At which thickness of a hydrogen-capped film with (0001) faces does the minimum direct gap of C (P6_3/mmc) reach 2.757 eV, within 0.010 eV? r2SCAN calculations in the unnamed code are used to find out. Only 6.2, 8.3, 10.4 and 12.5 Å can be used as settings for the runs.

The search begins at 8.3 Å, with a result of 2.914 eV. The result is above the target. A run at 6.2 Å shows which way to move, giving 3.026 eV. The result moved away from the target. Reversing direction, the next run at 10.4 Å returns 2.842 eV. The last step helped but fell short. The run at 12.5 Å, further along, gives 2.753 eV. This meets the target within the tolerance, which ends the search.

The table gives every run in the order of execution.

| thickness (Å) | minimum direct gap (eV) |
|---|---|
| 8.3 | 2.914 |
| 6.2 | 3.026 |
| 10.4 | 2.842 |
| 12.5 | 2.753 |